Which of 9 crystals of space group C222 has an electronic permittivity of 4.81, within 0.07? The electronic permittivity is calculated with PBEsol in VASP, one candidate at a time.

From previous calculations, the band gap of each candidate is as follows.

| candidate | band gap (eV) |
|---|---|
| TiC2O6 | 2.75 |
| ZrHf2TiO8 | 3.00 |
| TiGe2O6 | 4.10 |
| Ge3SnO8 | 1.73 |
| HfTi3O8 | 2.27 |
| TiSi2O6 | 4.21 |
| TiSn2O6 | 2.89 |
| ZrTiGe2O8 | 2.85 |
| GeSn3O8 | 1.33 |

Earlier results for crystals of space group C222 show that those with a larger band gap mostly have a lower electronic permittivity. Used this to choose the next candidate. Run 1: HfTi3O8, with an electronic permittivity of 5.99. Going to a larger band gap because the value is too high: ZrHf2TiO8, band gap 3.00 eV, result 4.79. This is the crystal sought (target 4.81). Search stopped after two runs.